## Target minimum direct gap for GaInS2 (R3m): search over number of layers

Calculations with HSE06@PBE in GPAW 26.7.0 are used to determine the number of layers at which the minimum direct gap of GaInS2 (R3m) equals 2.339 eV, within 0.060 eV. Structural relaxation preceded these calculations and was carried out with PBE+D3(BJ). Calculations are available only at the following settings: 1, 2, 3 and 4 layers.

The search starts at 4 layers, with a result of 1.691 eV. The first run used the extreme setting at one end of the available range, and its value was already too low. Only settings on one side of it could therefore raise the value, and the next run used 3 layers, which gave 1.948 eV. Moving further in the same direction, the next run at 1 layer gives 2.961 eV, since the last step was not sufficient. The target lies between the results at 1 layer and 3 layers, so the next run is at 2 layers, between the two. It gives 2.299 eV. This lies within the tolerance of the target value, and the search ends here.

The runs described above are given in the table below in chronological order.

| layers | minimum direct gap (eV) |
|---|---|
| 4 | 1.691 |
| 3 | 1.948 |
| 1 | 2.961 |
| 2 | 2.299 |